Matching a required bulk modulus within a set of crystals that contain calcium

Search over 10 crystals that contain calcium for a bulk modulus of 133 GPa, to within 5 GPa. Calculations: PBEsol in the unnamed plane-wave code, one crystal at a time.

Earlier calculations already give the mean nearest-neighbour distance of every candidate. Listed below.

```
candidate            mean nearest-neighbour distance (Å)
SrCaSn2O6 (P4/mmm)                                 2.182
CaPdBN (P4/nmm)                                    1.835
Ca3GeSe4 (Pmmm)                                    2.881
Ca2TiMn2O8 (C2/m)                                  1.948
Ca6SeS5 (P-62m)                                    2.830
Ca2MgSe3 (Cc)                                      2.655
CaGe3Se2S2 (P4/mmm)                                2.767
SrCaTa2O6 (P4/mmm)                                 2.160
BaCaH4 (Pmn2_1)                                    2.379
Ca3VO4 (Pm-3m)                                     2.314
```

Past results for crystals that contain calcium: where the mean nearest-neighbour distance is larger, the bulk modulus is mostly lower. Choosing candidates on that basis.

For CaGe3Se2S2, taken first, the calculated bulk modulus is 65 GPa. Result below target. Next candidate Ca3VO4, whose mean nearest-neighbour distance of 2.314 Å is smaller. It gives 130 GPa. This is the crystal sought (target 133 GPa). Search stopped after two runs.